# Target minimum direct gap of Al3As2P (P3m1) by varying the biaxial strain in the (0001) plane

Using Quantum ESPRESSO and PBEsol, we sought the biaxial strain in the (0001) plane at which the minimum direct gap of Al3As2P (P3m1) comes to 2.034 eV, with a tolerance of 0.008 eV. The calculations are limited to -0.5, 0, +0.5 and +1 %.

At 0 %, the starting value is 2.077 eV. The value is too high. With only one point, the direction is unclear, so we try +1 %, which gives 1.964 eV. A straight line through the last two runs reaches the target near +0.38 %. The nearest available setting, +0.5 %, gives 2.030 eV. The target, 2.034 eV, is met within tolerance, and the search ends.